### Finding the biaxial strain in the (0001) plane that gives C (R-3m) a chosen maximum zone-centre phonon frequency without LO shift

At what biaxial strain in the (0001) plane does the maximum zone-centre phonon frequency without LO shift of C (R-3m) reach 1685.05 cm⁻¹, within 9.00 cm⁻¹? Calculations with rev-vdW-DF2 in Quantum ESPRESSO answer this. The choice of setting is limited to -3, -2, -1 and 0 %.

We start at 0 % and get 1564.53 cm⁻¹. The value from the first run is too low. That run used an extreme setting, so every remaining setting lies on one side. We try -1 % next and get 1624.48 cm⁻¹.

A straight line through the last two results points to -2.0 %. The nearest setting we can use is -2 %. It gives 1686.34 cm⁻¹. That is within the tolerance, so no further run is needed. Total: three runs.